## Reaching a chosen maximum zone-centre phonon frequency without LO shift in TiSiO4 (Cmmm) by adjusting biaxial strain in the (010) plane

Our aim is to tune the biaxial strain in the (010) plane until the maximum zone-centre phonon frequency without LO shift of TiSiO4 (Cmmm) equals 842.2 cm⁻¹ within 2.0 cm⁻¹, with every step computed using PET-OMat-S in UPET. In answering it, we can draw only on calculations at -2.25, -1.5, -0.75 and 0 %, the settings at which runs are possible.

At -2.25 %, the initial run gives a value of 874.7 cm⁻¹. With the first setting at the end of the range giving a value that is too high, there is only one direction left in which to look. The search therefore continues with -0.75 %, which yields 841.9 cm⁻¹. That is within the tolerance around the target of 842.2 cm⁻¹, which brings the search to an end.